The study searches 8 crystals of space group Cm that contain phosphorus for one with a minimum direct gap of 1.33 eV, within 0.04 eV. We compute the minimum direct gap for one candidate after another, using r2SCAN+D3(BJ)-ATM in the unnamed plane-wave code. For every candidate, we know the mean atomic mass in advance, as the table shows.

| candidate | mean atomic mass (u) |
|---|---|
| In7AsP6 | 76.0 |
| Ga5InP6 | 54.1 |
| Al7AsP6 | 32.1 |
| AlGaIn2AsP3 | 61.8 |
| B6PN5 | 13.8 |
| AlIn5As2P4 | 72.9 |
| AlGa3As2P2 | 56.0 |
| Ga7AsP6 | 53.5 |

Earlier work on crystals of space group Cm that contain phosphorus shows the minimum direct gap mostly falling as the mean atomic mass rises, so candidates with a higher mean atomic mass are expected to have a smaller minimum direct gap.

In7AsP6 comes first and gives 0.92 eV.

The result falls short of the target. We therefore pick AlGaIn2AsP3, whose mean atomic mass is lower at 61.8 u, and obtain 1.34 eV.

It is the crystal the search is after, so no further candidate is checked.